We sought, among 9 films that contain manganese, a crystal with a surface energy of 2.1 J/m² to within 0.1 J/m². Candidates were calculated one after another with MACE-MPA-0 using MACE 0.3.16.

As a starting point, the table below lists the mean nearest-neighbour distance of each candidate as obtained in earlier calculations.

```
candidate,crystal structure,film,mean nearest-neighbour distance (Å)
MnAlCoSi(110),F-43m,7.9 Å,2.40
MnZnTe2(10-10),P-3m1,3.6 Å,2.81
MnFeB2(100),Pmn2_1,4.4 Å,1.93
NbMnGe4(100),C2/m,12.6 Å,2.64
Mn3Si(110),Fm-3m,7.9 Å,2.36
MnAlNiSi(110),F-43m,6.0 Å,2.43
MnGaFePt(110),F-43m,6.3 Å,2.55
MnCoNiPd(110),Pmm2,8.5 Å,2.48
NbMnSi2(001),P2_1,9.5 Å,2.39
```

The choice of candidates was guided by earlier results for films that contain manganese, in which a larger mean nearest-neighbour distance mostly goes with a lower surface energy.

The calculation for MnAlCoSi(110), taken first, gives 1.6 J/m². The value lies below the target. The next candidate, NbMnSi2(001), has a smaller mean nearest-neighbour distance of 2.39 Å and gives 2.1 J/m². As this value matches the target within the tolerance, the search ends with this crystal, after two runs in total.